The aim is to find the pressure at which the volume per atom of Si5Ge4Sn (R3m) reaches 21.3 Å³, within 0.1 Å³. This is determined with PBEsol calculations in VASP 6.6.1. Runs are available at 0, 1, 2 and 4 GPa and at no intermediate or further settings.

The run at 0 GPa is the first and gives 22.3 Å³.

Because pressure lowers the volume per atom, a value that is too high indicates which side to search. The next setting was 2 GPa, and the result was 21.8 Å³.

The straight line through the two most recent results crosses the target at about 4.0 GPa. At 4 GPa, the nearest setting available, the result is 21.3 Å³.

Since this is close enough to 21.3 Å³, the search is complete.